This search looked for an electronic permittivity of 5.66, within 0.10, among 9 crystals of space group R-3m that contain sulfur. The electronic permittivity was computed candidate by candidate with r2SCAN in the unnamed plane-wave code. Each candidate's band gap, as obtained in earlier calculations, is given in the following table.

```
candidate  band gap (eV)
RbLaS2             2.999
YAuS2              2.139
KLuS2              2.702
AlCuS2             1.787
KYS2               2.744
AgGaS2             1.240
NaYS2              2.709
LiBiS2             1.765
MgS2               1.359
```

For crystals of space group R-3m that contain sulfur, earlier results indicated that the electronic permittivity was mostly lower when the band gap was larger. Candidates were picked on that basis.

Candidate 1, AlCuS2, gave an electronic permittivity of 6.28.

Since the value exceeded the target, YAuS2 was chosen for its larger band gap of 2.139 eV. Its result was 5.59.

This was the crystal sought, and the search for 5.66 ended after two runs.